Among 14 crystals that contain strontium, we look for one with a formation energy of −1.377 eV/atom, within 0.100 eV/atom. The formation energy is calculated for one candidate at a time with PBEsol in VASP 6.6.1.

Here is the mean nearest-neighbour distance for each candidate, as found in earlier calculations.

| candidate | structure | mean nearest-neighbour distance (Å) |
|---|---|---|
| BaSrBi6 | P4/mmm | 3.5343 |
| Sr3Ti2SnO9 | P4/mmm | 2.1160 |
| SrZr2SnO6 | Cmmm | 2.1860 |
| SrCaZn4Bi4 | P2/m | 2.8663 |
| Sr2TiNbO6 | I4/m | 2.1112 |
| Sr2Ti2As2OF2 | I4/mmm | 2.3564 |
| BaSrZr2O6 | R3m | 2.2083 |
| SrCu2Se2 | I4/mmm | 2.6297 |
| Sr2NiWO6 | Fm-3m | 2.0981 |
| Sr2ScNbO6 | Pmm2 | 2.0974 |
| Sr2ScNbO6 | P4/mmm | 2.1270 |
| Sr2LaNbO6 | Fm-3m | 2.2191 |
| Sr2VFeO6 | P4/mmm | 2.0359 |
| Sr2In2O5 | Ima2 | 2.1635 |

Earlier results for crystals that contain strontium show that those with a larger mean nearest-neighbour distance mostly have a higher formation energy as well. This trend guides the choice among the candidates.

We start with SrCaZn4Bi4. Its formation energy is −0.283 eV/atom. The last result lies above the target, which calls for a smaller mean nearest-neighbour distance. The candidate Sr2Ti2As2OF2, at 2.3564 Å, yields −2.435 eV/atom. Joining the last two results with a straight line points to a mean nearest-neighbour distance near 2.6071 Å. The closest remaining candidate is SrCu2Se2, at 2.6297 Å, which yields −0.839 eV/atom. So the search ends without finding the crystal it was looking for. Taken together, the earlier results and the search rule narrow the mean nearest-neighbour distance down to between 2.3564 Å and 2.6297 Å, a window that none of the remaining candidates enters. The nearest approach to the target of −1.377 eV/atom was made by SrCu2Se2, with −0.839 eV/atom.